Setting biaxial strain in the (100) plane to reach a given volume per atom in Ru2I3Br3 (Amm2)

Search over biaxial strain in the (100) plane for Ru2I3Br3 (Amm2). Goal: volume per atom = 28.04 Å³ within 0.09 Å³. Runs: PBE+D3(BJ), VASP 6.6.1. Runs are available only at -1.2, 0, +1.2 and +2.4 %.

First run at 0 % gives 28.59 Å³. The result is too high, and stretching a crystal usually gives it more volume. That points to −1.2 %, which was run next and gives 27.99 Å³. The result is close enough to 28.04 Å³. Search ends.